## Screening crystals of space group P-6m2 for a chosen Fermi velocity

This search covers 9 crystals of space group P-6m2. The target is a Fermi velocity of 3.37 ×10⁵ m/s, within 0.10 ×10⁵ m/s, and each candidate gets its own PBE run in VASP. For all candidates, the mean atomic mass is known in advance:

```
candidate  mean atomic mass (u)
AgAu2Sb                   155.9
NiPtRu2                   114.0
CuRu3                      91.7
Ni2PI                      68.8
GaIr2Bi                   165.8
AlCo2Ni                    50.9
TaWSb2                    152.1
GdGaGe                     99.9
TiWN2                      64.9
```

In crystals of space group P-6m2, a higher Fermi velocity mostly goes with a higher mean atomic mass, according to earlier results. This guides the search.

The search begins with CuRu3. The result is 4.99 ×10⁵ m/s. Since the result is too high, the next candidate has a lower mean atomic mass: TiWN2, at 64.9 u, giving 2.36 ×10⁵ m/s. A line through the last two points suggests a mean atomic mass of roughly 75.2 u. Among those left, Ni2PI is closest at 68.8 u and gives 3.38 ×10⁵ m/s. The result meets the target of 3.37 ×10⁵ m/s, so this is our crystal.